**Matching a desired maximum zone-centre phonon frequency without LO shift across crystals of space group Cmmm that contain silicon**

The question here is which of 12 crystals of space group Cmmm that contain silicon has a maximum zone-centre phonon frequency without LO shift of 462.6 cm⁻¹, within 20.0 cm⁻¹, with the maximum zone-centre phonon frequency without LO shift calculated for one candidate at a time at the PBEsol level in VASP.

Earlier calculations provide the mean nearest-neighbour distance for every candidate, as summarised below.

```
candidate  mean nearest-neighbour distance (Å)
TiSi3O8                                   1.79
HfSiO4                                    1.85
Ni5Si3                                    2.34
ZrSiGe2O8                                 1.87
HfSi2SnO8                                 1.84
ZrTi2SiO8                                 1.88
SiTeO4                                    1.87
VSi                                       2.46
ZrSiO4                                    1.85
W3MoSi8                                   2.59
SiGeSn2O8                                 1.86
TiSiO4                                    1.83
```

For crystals of space group Cmmm that contain silicon, earlier results show that the mean nearest-neighbour distance and the maximum zone-centre phonon frequency without LO shift mostly move in opposite directions, with a larger mean nearest-neighbour distance usually coinciding with a lower maximum zone-centre phonon frequency without LO shift, and the search made use of this.

Calculated first, SiGeSn2O8 has a maximum zone-centre phonon frequency without LO shift of 800.9 cm⁻¹.

As the result exceeds the target, the search turns to a crystal with a larger mean nearest-neighbour distance, namely Ni5Si3 (2.34 Å), and obtains 454.0 cm⁻¹.

The crystal thus satisfies the requirement, and the search concluded after two runs.